This search goes through 12 crystals that contain zirconium to find a density of 7.396 g/cm³, within 0.100 g/cm³. One candidate is calculated at a time, using PBE in Quantum ESPRESSO. The table below gives the mean atomic mass of each candidate, known in advance.

```
candidate           mean atomic mass (u)
ZrMoN2 (Pnnm)                       53.8
ZrTa2CN2 (Cm)                       82.2
Zr2TiN3 (Immm)                      45.4
Zr2GaSi3 (C2/m)                     56.1
BaZr2SnO6 (I-42m)                   53.4
BaSc2ZrO6 (R32)                     41.4
Zr3Ni2PdSi3 (P3m1)                  64.6
Zr3MoN4 (P-6m2)                     53.2
Zr2CoP (P2_1/m)                     68.1
ZrO2 (Pbcn)                         41.1
ZrTiGe2 (P-6m2)                     71.1
SrZrTiSnO6 (F-43m)                  44.1
```

In crystals that contain zirconium, as earlier results show, the density mostly rises with the mean atomic mass: a higher mean atomic mass goes with a higher density. This guides the search.

1. Zr2GaSi3 is calculated first. The result is 5.428 g/cm³.
2. Too low. The search moves to a higher mean atomic mass and takes ZrTiGe2 (71.1 u). Its result is 6.183 g/cm³.
3. Since the value is too low, ZrTa2CN2 is chosen next for its higher mean atomic mass, 82.2 u. It gives 10.996 g/cm³.

No match was found. Judging by the results so far and the rule behind the search, the mean atomic mass of the wanted crystal should lie between 71.1 u and 82.2 u. No candidate left to try has a mean atomic mass in that interval. The closest was ZrTiGe2, at 6.183 g/cm³.